**Which of the crystals that contain zinc has the wanted transverse speed of sound**

We look among 14 crystals that contain zinc for one whose transverse speed of sound is 4.2 km/s, to within 0.1 km/s. Each candidate is calculated separately with PET-OMAD-S in UPET. The table lists the known mean atomic mass of each candidate.

| candidate | structure | mean atomic mass (u) |
|---|---|---|
| ZnCdTeSe | P3m1 | 96.1 |
| LiZnN | half-Heusler | 28.8 |
| ZnAl2SnN4 | Pm | 36.8 |
| Zn3BeCd3Se7 | R3m | 78.2 |
| Zn4CdS5 | I-4m2 | 53.4 |
| ZnCdSeS | P3m1 | 72.2 |
| ZnWS4 | P2/c | 62.9 |
| ZnCu2PbS4 | I-42m | 66.0 |
| CdZnS2 | R3m | 60.5 |
| Zn3CdP8 | C222 | 46.4 |
| Mg2ZnGeS4 | P4mm | 39.4 |
| KZnSb | P6_3/mmc | 75.4 |
| ZnPbAsP | I2_12_12_1 | 94.6 |
| ZnIn4As4S | R3m | 85.6 |

The choice is guided by earlier results for crystals that contain zinc, in which a higher mean atomic mass mostly meant a lower transverse speed of sound. The first run, for Mg2ZnGeS4, gives 3.5 km/s. Too low. So next a crystal with a lower mean atomic mass: LiZnN, whose mean atomic mass is 28.8 u. It gives 4.3 km/s. This crystal meets the condition, and the search ends here.